**Adjustment of pressure to reach a target minimum direct gap in SiGeO4 (Fmmm)**

The aim is to determine at which pressure the minimum direct gap of SiGeO4 (Fmmm) reaches 4.42 eV, within 0.03 eV. This is addressed with calculations at the PBE level in CP2K. The underlying structures are those obtained from an earlier relaxation with r2SCAN. Calculations are available only at 0, 4, 8, 12 and 16 GPa.

A first calculation at 0 GPa yields 4.13 eV. A value that is too low at the very edge of the range leaves only one direction open. Accordingly, 4 GPa is tried next, with a result of 4.44 eV.

The result meets the target of 4.42 eV within the tolerance, so the search stops after two runs. Interpolated between the calculated points, exactly 4.42 eV would be attained at about 3.74 GPa.